The aim here is to find the share of Se replaced by Te at which TiSe3 (P2_1/m) has a lattice parameter c of 9.830 Å, within 0.010 Å, using rev-vdW-DF2 calculations in VASP 6.6.1. Only the settings 0, 33.3, 50, 83.3 and 100 % are available for runs in this workflow.

At 100 %, the initial run yields 9.866 Å. The first run used a setting at the end of the available range, and its result was too high. Only settings on one side therefore remain, and the next to try is 83.3 %, which gives 9.836 Å. This meets the target of 9.830 Å within the tolerance, which concludes the search.